# Crystals of space group P3m1: search for a prescribed minimum direct gap

This section describes a search among 13 crystals of space group P3m1 for one whose minimum direct gap equals 3.15 eV, within 0.10 eV. Each candidate is calculated individually with RPBE in GPAW.

The mean nearest-neighbour distance of each candidate is known from earlier calculations and is listed below.

```
candidate  mean nearest-neighbour distance (Å)
Si3Ge                                    2.408
Al5InP6                                  2.410
SiC3                                     1.662
ScInN2                                   2.143
Sc2GaN3                                  2.067
Al2SbAs                                  2.564
Al3As2P                                  2.450
Si5Sn                                    2.418
AlBP2                                    2.108
ScAlN2                                   1.968
TiSiC2                                   1.939
GaAlP2                                   2.407
SiC                                      1.907
```

For crystals of space group P3m1, previous results indicate that the minimum direct gap is mostly smaller where the mean nearest-neighbour distance is larger. The next candidate is chosen on this basis.

For SiC, the first crystal considered, the calculation gives 2.87 eV. This is too low, so a crystal with a smaller mean nearest-neighbour distance is chosen next: SiC3, with a mean nearest-neighbour distance of 1.662 Å. It gives 3.09 eV. This crystal meets the criterion, and no further candidates need to be examined.